Using VASP with r2SCAN, the electron affinity is calculated for one candidate at a time, to find which of 12 films that contain arsenic has a value of 4.456 eV, within 0.090 eV. Earlier calculations give the band gap for every candidate, as shown in the following table.

| candidate | crystal structure | film | band gap (eV) |
|---|---|---|---|
| GaIn2SbAs2(010) | Cm | 4.3 Å | 1.591 |
| Ga4BSb2As3(11-20) | R3m | 6.0 Å | 0.235 |
| BiAsSe(110) | Pnma | 7.0 Å | 0.502 |
| Al2In3As5(11-20) | R3m | 6.3 Å | 0.741 |
| Al2Ga3Sb4As(100) | Imm2 | 6.4 Å | 0.204 |
| SrCuAs(11-20) | P6_3/mmc | 8.4 Å | 0.784 |
| BaAgAs(11-20) | P6_3/mmc | 4.5 Å | 1.009 |
| Ga5As4P(100) | Imm2 | 4.0 Å | 1.965 |
| PdAs2O6(11-20) | P-31m | 9.8 Å | 0.443 |
| Al3Sb2As(010) | Imm2 | 6.4 Å | 0.438 |
| Al2BAs3(010) | Imm2 | 5.7 Å | 0.266 |
| Al4AsP3(010) | Cm | 3.9 Å | 2.575 |

Among films that contain arsenic, the electron affinity has mostly been found to decrease as the band gap becomes larger in earlier results, so this helped decide which candidate to try next.

BaAgAs(11-20) is calculated first, with a result of 2.436 eV. This is too low, so the next candidate has a smaller band gap: Al2Ga3Sb4As(100), with 0.204 eV. It gives 4.730 eV. The last two results give a straight line. The target lies at a band gap of about 0.300 eV. Of the candidates left, Al2BAs3(010) is closest (0.266 eV). It gives 4.459 eV. This matches the target of 4.456 eV within the tolerance, so the search among the crystals ends here.